Search among films with (010) faces that contain molybdenum for a target work function

Using PBEsol in the unnamed code, calculate the work function of 15 films with (010) faces that contain molybdenum one by one until one comes to 4.662 eV within 0.040 eV. The candidates and their mean nearest-neighbour distances, known from earlier runs:

| candidate | crystal structure | film | mean nearest-neighbour distance (Å) |
|---|---|---|---|
| Nb2Mo3(010) | C2/m | 13.5 Å | 2.69 |
| TiMo(010) | – | 12 Å, Ti at the surface | 2.67 |
| WMo2(010) | C2/m | 4.4 Å | 2.55 |
| W4Mo(010) | Fmmm | 8.9 Å | 2.66 |
| TiCoMo(010) | Ima2 | 8.8 Å | 2.43 |
| Ta2NbWMo2(010) | Cmm2 | 9.2 Å | 2.71 |
| WMo4C5(010) | Amm2 | 14.5 Å | 2.14 |
| Ta3WMo2(010) | Amm2 | 9.6 Å | 2.61 |
| Ti3Al2Mo5(010) | – | 12 Å, Al at the surface | 2.64 |
| CrW2MoN4(010) | Cm | 4.2 Å | 2.01 |
| TaMo3N4(010) | C2/m | 4.3 Å | 2.08 |
| W3Mo(010) | Cmmm | 6.7 Å | 2.67 |
| TaWMo3(010) | Cm | 6.7 Å | 2.67 |
| W3Mo2(010) | Fmmm | 4.5 Å | 2.57 |
| TiMo3N2(010) | Imm2 | 6.3 Å | 2.03 |

In earlier results for films with (010) faces that contain molybdenum, a larger work function was mostly found together with a larger mean nearest-neighbour distance. This steers the choice.

Began with TaMo3N4(010) and got 4.031 eV. That is below the target. Moved to a larger mean nearest-neighbour distance with W3Mo2(010), at 2.57 Å. Result: 4.635 eV. This is the crystal sought (target 4.662 eV). Search stopped after two runs.